One at a time, 14 films with (11-20) faces are calculated with SevenNet-l3i5 in SevenNet until one shows a surface energy of 0.709 J/m², within 0.070 J/m². Listed below is the mean nearest-neighbour distance of each candidate, taken from earlier calculations.

```
candidate        crystal structure   film  mean nearest-neighbour distance (Å)
GaIn4As5(11-20)                R3m  8.5 Å                                 2.61
Ca2BrN(11-20)                 R-3m  3.7 Å                                 2.40
CdHgTeS(11-20)                P3m1  6.6 Å                                 2.58
MnAlNi(11-20)             P6_3/mmc  6.2 Å                                 2.42
Ga2InAs3(11-20)               P3m1  4.2 Å                                 2.46
FeNiCu(11-20)                 P3m1  5.0 Å                                 2.33
NaCrS2(11-20)                 R-3m  5.3 Å                                 2.43
TaMoCN(11-20)                 P3m1  4.4 Å                                 2.05
YScO3(11-20)                   R3c  5.5 Å                                 2.08
VGaC2(11-20)                  P3m1  5.1 Å                                 1.88
ZrHfCN(11-20)                  R3m  9.8 Å                                 2.19
AlAgO2(11-20)                 R-3m  7.2 Å                                 1.91
LiNbS3(11-20)                  R3c  6.3 Å                                 2.34
Fe2TeSe(11-20)               P-6m2  8.0 Å                                 2.51
```

Earlier results for films with (11-20) faces show that those with a larger mean nearest-neighbour distance mostly have a lower surface energy, which guides the choice among these candidates.

1. First comes GaIn4As5(11-20), with a surface energy of 0.414 J/m².
2. Too low a result calls for a smaller mean nearest-neighbour distance, and Fe2TeSe(11-20), with 2.51 Å, gives 0.689 J/m².

Since this is within the tolerance of the target value, this crystal is the one that was looked for, found after two runs.